At what biaxial strain in the (100) plane is the mean nearest-neighbour distance of NiSi (Pnma) equal to 2.2760 Å, within 0.0007 Å? PET-OMAD-S calculations in UPET give the answer. Calculations can be done at -1.2, 0, +1.2 and +2.4 % and at no other setting.

A run at 0 % yields 2.2656 Å. The current value is too low. It is known that stretching a crystal usually moves its atoms apart. This points to +2.4 %, and the run there gives 2.2763 Å. The result lies within the tolerance, so no further run is needed. An interpolation between the runs gives about +2.33 % for exactly 2.2760 Å.